Worked solution: matching the band gap of CdS (wurtzite) by choice of thickness of a film with (11-20) faces

Problem: at which thickness of a film with (11-20) faces does the band gap of CdS (wurtzite) reach 1.922 eV, within 0.020 eV? I answer this with PBE calculations in GPAW. I did not relax the structures again, as this had been done beforehand with PBEsol. For the calculations, I am limited to 6.2, 8.3, 10.3 and 12.4 Å.

A first run at 6.2 Å yields 2.060 eV.

Starting from the extreme setting gave a value that is too high, so I move inward to 8.3 Å. The result is 1.912 eV. This satisfies the tolerance, so no further run is needed.